Target for ZnS (zinc blende): a volume per atom of 19.75 Å³, within 0.01 Å³. I vary the strain along [111] under uniaxial stress and calculate each setting with Stillinger-Weber in LAMMPS. The settings available to me are -0.75, 0, +0.75 and +1.5 %, and no others.

The first setting I try is -0.75 %. Result: 19.72 Å³. The last result is too low, and stretching a crystal usually gives it more volume. I therefore chose 0 % as the next setting. Result: 19.75 Å³. The result matches the target of 19.75 Å³ closely enough, so I end the search.